Our aim is a crystal with a shear modulus of 70 GPa, within 1 GPa, among 10 crystals that contain calcium. We calculate candidates one after the other with PBEsol in the unnamed code. The following table collects the formation energy of the candidates from earlier calculations.

| candidate | formation energy (eV/atom) |
|---|---|
| Ca2Cr2O5 (P4/mmm) | −2.3308 |
| SrCaTa2O6 (P4/mmm) | −2.8999 |
| CaMgO2 (Pmn2_1) | −2.7611 |
| Ca3GeO (Imma) | −1.6348 |
| Ca2Ni2O5 (P4/mmm) | −1.7731 |
| Ca2LiReO6 (Fm-3m) | −2.3387 |
| Ca2ZrTiO6 (P4/mmm) | −3.1639 |
| BaCa3Sb2O (I4mm) | −1.6842 |
| Ca6SiBiN2 (Fm-3m) | −0.8975 |
| CaIr2O6 (P-31m) | −1.3129 |

Earlier results for crystals that contain calcium show that those with a higher formation energy mostly have a lower shear modulus, and this guides the choice.

For Ca2Cr2O5, the first candidate, we get 55 GPa. To bring the value up, we take CaMgO2, a crystal with a lower formation energy of −2.7611 eV/atom. The result is 38 GPa. The result for CaMgO2 moves away from the target, against the rule of thumb, so formation energy does not decide everything. We continue the search. We are below the target and move to a lower formation energy: Ca2ZrTiO6, at −3.1639 eV/atom, yields 96 GPa. The linear estimate through the last two points is a formation energy of −2.9833 eV/atom. The nearest candidate still open is SrCaTa2O6, with −2.8999 eV/atom. The result is 71 GPa. This crystal is the one the search looks for, so it ends here.